## Picking one of the crystals of space group P6_3mc by its maximum zone-centre phonon frequency without LO shift

Take 9 crystals of space group P6_3mc. We look for a maximum zone-centre phonon frequency without LO shift of 283 cm⁻¹, with a tolerance of 20 cm⁻¹. We calculate one crystal after another with PBEsol in VASP 6.6.1.

First, the known values. Earlier calculations give each candidate's mean nearest-neighbour distance, as listed here.

| candidate | mean nearest-neighbour distance (Å) |
|---|---|
| MgZnTe2 | 2.671 |
| AlInCO | 1.978 |
| CaAlBiO | 2.168 |
| CaAlSbO | 2.145 |
| ZnPbS2 | 2.445 |
| ScAlCO | 1.950 |
| Hg2TeS | 2.618 |
| SiPbC2 | 1.969 |
| NaSnAs | 2.807 |

Earlier results give us a hint for crystals of space group P6_3mc. Those with a larger mean nearest-neighbour distance mostly have a lower maximum zone-centre phonon frequency without LO shift. We let this guide the choice.

1. The search begins with SiPbC2. Its maximum zone-centre phonon frequency without LO shift is 877 cm⁻¹.
2. That is too high. So we want a crystal whose mean nearest-neighbour distance is larger. We take MgZnTe2, with a mean nearest-neighbour distance of 2.671 Å. It gives 288 cm⁻¹.

This meets 283 cm⁻¹ within the tolerance. So the search has found its crystal.